Screening crystals that contain silicon by elastic constant C12

Goal: among 11 crystals that contain silicon, one with an elastic constant C12 of 111.93 GPa, within 3.00 GPa. The elastic constant C12 is calculated per candidate with PET-OMAD-S+D3(BJ) in UPET 0.3.1.

Previous calculations provide the formation energy of each candidate. The table lists them.

```
candidate         formation energy (eV/atom)
HfSiC2 (R3m)                         −0.0004
Si5GeC4 (I-4)                        −0.0378
Zn2SiGeSb4 (I-4)                      0.0979
Zn2SiGeP4 (I-4)                      −0.2315
Hf2Si3C5 (P3m1)                      −0.0997
Hf3Si3N8 (P-6)                       −1.3096
NaAlSi2N4 (I-4)                      −1.1739
ZrSi5C6 (P31m)                       −0.1950
Zr2SiN4 (I-42d)                      −1.5127
Si5GeC6 (P3m1)                       −0.1955
AlCuSi2N4 (I-4)                      −1.1145
```

Earlier results for crystals that contain silicon suggest a rule. Those with a higher formation energy mostly show a lower elastic constant C12, and this steers the choice.

First we calculate ZrSi5C6: the elastic constant C12 is 152.14 GPa.

Since the value is above the target, the next choice is Zn2SiGeSb4, whose formation energy is higher at 0.0979 eV/atom. The result is 45.73 GPa.

Drawing a straight line through the last two results gives a formation energy of about −0.0843 eV/atom for the target. Next, then, is Hf2Si3C5 (−0.0997 eV/atom), with 99.01 GPa.

This search ends after three runs with no match for the target of 111.93 GPa. By the search rule, the formation energy of the wanted crystal should lie between −0.1950 eV/atom and −0.0997 eV/atom. No candidate left on the list has a formation energy there. The best result so far was that of Hf2Si3C5, at 99.01 GPa.